Ti2CN (P3m1): setting the uniaxial stress by adjusting the strain along [0001] under uniaxial stress

You wanted to know what strain along [0001] under uniaxial stress brings the uniaxial stress of Ti2CN (P3m1) to 5.912 GPa, give or take 1.000 GPa. I ran PBE calculations in Quantum ESPRESSO to find out. The set-up only allows runs at -2.4, -1.2, +1.2 and +2.4 %, so I can't check any intermediate values.

Starting at −1.2 %, I obtained −5.486 GPa.

So far the value had come out too low. As more stretching needs more tensile stress, the sensible next step was +2.4 %, and that run gave 10.580 GPa.

Drawing a straight line through the last two results gives about +1.4 % for the target. The closest setting I could use was +1.2 %, and there the result was 5.322 GPa.

That falls within the tolerance, so no further runs were needed.